The goal is a band gap of 2.900 eV for Li2TaNbO6 (R-3), with a tolerance of 0.007 eV, and the setting we vary is the pressure. Each run is a PBE calculation in VASP 6.6.1. The set of possible runs is limited to 0, 2.5, 5 and 7.5 GPa.

Our first setting is 7.5 GPa, and it gives 2.940 eV. So the opening run was at the edge of the range, and it gave too high a value. There is no room to go further out, which means every remaining candidate is on one side. We take 2.5 GPa next and get 2.847 eV. Using a straight line through the two latest runs, we'd expect the target at about 5.3 GPa. We run the nearest setting, 5 GPa, and get 2.896 eV. This is close enough to the target of 2.900 eV, and we can stop.

To keep track, the table below lists every run so far in the order it was carried out.

| pressure (GPa) | band gap (eV) |
|---|---|
| 7.5 | 2.940 |
| 2.5 | 2.847 |
| 5 | 2.896 |